Exercise: setting the maximum zone-centre phonon frequency without LO shift of ZnTe (zinc blende) by changing the biaxial strain in the (001) plane

Here the task is to tune the biaxial strain in the (001) plane until the maximum zone-centre phonon frequency without LO shift of ZnTe (zinc blende) is 179.0 cm⁻¹, within 0.4 cm⁻¹. The runs are done with PBEsol in VASP 6.6.1. Keep in mind that runs exist for 0, +1, +2 and +3 % only.

At +3 %, the first calculation gives 173.4 cm⁻¹. Our first run sat at the end of the range of settings, and its value came out too low. Only settings on one side remain, so we try +1 % next, which gives 179.2 cm⁻¹. That meets the target of 179.0 cm⁻¹ within the tolerance, and the search ends. By interpolation, the setting for exactly 179.0 cm⁻¹ is about +1.07 %.